## Screening crystals that contain phosphorus by minimum direct gap

Using HSE03 in VASP 6.6.1, I calculate the minimum direct gap of one candidate at a time until one of 12 crystals that contain phosphorus reaches 2.998 eV, within 0.090 eV. Before these calculations, I relaxed the crystal structures with PBE.

The mean atomic mass of each candidate is already known and is listed below.

```
candidate          mean atomic mass (u)
Cd4PTe2Br (Pmm2)                    102
K3PSe2S2 (Fmm2)                      46
In5As2P3 (I-4m2)                     82
AlP (wurtzite)                       29
Al2AsP (R3m)                         40
In3AsP2 (I-4m2)                      80
ZnSnAsP (Cc)                         72
In4As3P (Cm)                         89
NaGe3P3 (Pmc2_1)                     48
Na2LiInP2 (P-4m2)                    38
Al2Ga3P5 (R3m)                       42
Li3PSe2S2 (Fmm2)                     34
```

I choose the next candidate using a trend from earlier results: in crystals that contain phosphorus, a higher mean atomic mass mostly comes with a smaller minimum direct gap.

I start with Al2Ga3P5, whose minimum direct gap comes out as 2.449 eV.

To bring the value up, I go to a crystal with a lower mean atomic mass: AlP (29 u). It gives 2.965 eV.

That matches the target of 2.998 eV, and I stop after two runs.